The task is to pick, from 8 films with (010) faces, one with an electron affinity of 3.74 eV, allowing 0.03 eV either way. The electron affinity of each candidate is calculated with HSE06@PBE in GPAW 26.7.0, one at a time. Before these calculations, the structures had been relaxed with another method, PBEsol.

We begin with what earlier calculations tell us: the band gap of every candidate, shown in the table below.

| candidate | crystal structure | film | band gap (eV) |
|---|---|---|---|
| ZrHfO4(010) | Pc | 10.1 Å | 5.262 |
| GaAlP2(010) | Pmc2_1 | 20.0 Å | 2.365 |
| ZnSiS3(010) | Cc | 5.6 Å | 2.770 |
| BiF3(010) | Pnma | 10.8 Å | 6.065 |
| Al2InSbAs2(010) | Imm2 | 8.5 Å | 1.131 |
| Li2TaNbO6(010) | Amm2 | 6.6 Å | 5.974 |
| Ge3Te2S(010) | Cm | 4.0 Å | 1.160 |
| Al3InN4(010) | Cm | 8.0 Å | 2.818 |

Earlier results for films with (010) faces show that those with a larger band gap mostly have a smaller electron affinity. We used this to guide our choice of candidates.

1. We begin the search with Al2InSbAs2(010) and obtain an electron affinity of 3.87 eV.
2. We need to bring the value down, so the next crystal should have a larger band gap. We pick Ge3Te2S(010) (1.160 eV) and get 3.74 eV.

This is the crystal we were looking for, so the search ends here after two runs.